The question to be answered is at which biaxial strain in the (001) plane the in-plane stress of Sr2VO4 (I4/mmm) reaches -4.7 GPa, within 0.4 GPa. It is answered by calculations with r2SCAN in VASP 6.6.1. Only a limited set of settings is available for the calculations, namely -1.5, -0.75, +0.75 and +1.5 %.

The first run, at -0.75 %, gives -2.3 GPa.

It is known that more stretching needs more tensile stress. With the current value too high, the setting is therefore moved to -1.5 %, and -4.9 GPa is obtained.

Since this lies within the tolerance, no further run is needed.